Finding the strain along [100] under uniaxial stress that gives ThGeO4 (I4_1/amd) a chosen density

Which strain along [100] under uniaxial stress gives ThGeO4 (I4_1/amd) a density of 6.95 g/cm³ within 0.01 g/cm³? Runs with SevenNet-0 in SevenNet answer this. The available settings are limited to -3, -2, -1 and 0 %.

Run 1 at -3 %: 7.06 g/cm³. The value so far is too high. Since stretching a crystal usually lowers its density, the next setting is -2 %, which gives 7.02 g/cm³.

A straight line through the last two runs reaches the target at about -0.3 %. The nearest available setting, 0 %, gives 6.95 g/cm³. That matches 6.95 g/cm³ within tolerance, and the search stops here, after three runs.